### Finding a target refractive index among crystals that contain chlorine

I look among 10 crystals that contain chlorine for one with a refractive index of 1.78, within 0.02. Each candidate is calculated separately with PBEsol in VASP.

Earlier calculations give the minimum direct gap for each candidate, as listed here.

```json
[
  {"candidate": "Cs4Br3Cl", "structure": "Im-3m", "minimum direct gap (eV)": 4.54},
  {"candidate": "Na2BH4ClO4", "structure": "P4/nmm", "minimum direct gap (eV)": 4.64},
  {"candidate": "AlCuCl4", "structure": "P-42c", "minimum direct gap (eV)": 2.75},
  {"candidate": "Li2PtCl6", "structure": "Fm-3m", "minimum direct gap (eV)": 1.49},
  {"candidate": "Cs3Sb2Cl9", "structure": "P321", "minimum direct gap (eV)": 2.22},
  {"candidate": "CsClO3", "structure": "P2_1/m", "minimum direct gap (eV)": 5.50},
  {"candidate": "KS3Cl", "structure": "R3m", "minimum direct gap (eV)": 1.54},
  {"candidate": "Rb2SnBr4Cl2", "structure": "I4/mmm", "minimum direct gap (eV)": 1.34},
  {"candidate": "RbClO4", "structure": "P4_2/nmc", "minimum direct gap (eV)": 5.56},
  {"candidate": "Rb2PtCl6", "structure": "Fm-3m", "minimum direct gap (eV)": 1.80}
]
```

For crystals that contain chlorine, a larger minimum direct gap has mostly gone with a lower refractive index in earlier results, and this guides my choice.

For RbClO4, the first candidate, I get a refractive index of 1.48. I need a higher value, so I go to a crystal with a smaller minimum direct gap. For AlCuCl4, with 2.75 eV, I get 1.78. With this result I have found the crystal I was looking for.